It was to be determined at which biaxial strain in the (100) plane the mean nearest-neighbour distance of Hg4PbS5 (Imm2) comes to 2.6262 Å within 0.0010 Å. Calculations were performed with UPET at the PET-OMat-S level. Calculations can be performed only at the following settings: -2, -1, 0, +1 and +2 %.

The starting point was 0 %, for which 2.6194 Å was found.

A value that is too low has been obtained up to this point. Since stretching a crystal usually moves its atoms apart, the setting +1 % is selected next, and the result is 2.6259 Å.

The tolerance is met, and the search is concluded with two runs in total.